To establish the biaxial strain in the (001) plane that gives CsI (rock salt) an effective hole mass of 1.400 mₑ, within 0.020 mₑ, a series of r2SCAN calculations is run in VASP. Calculations are available only at -3, -1.5, 0, +1.5 and +3 %.

Initially, a run is made at 0 %. It returns 1.335 mₑ. The value is lower than the target. To establish which way to proceed, a second calculation is performed at +1.5 %, which yields 1.400 mₑ. This satisfies the tolerance. The search therefore ends, having required two runs in total.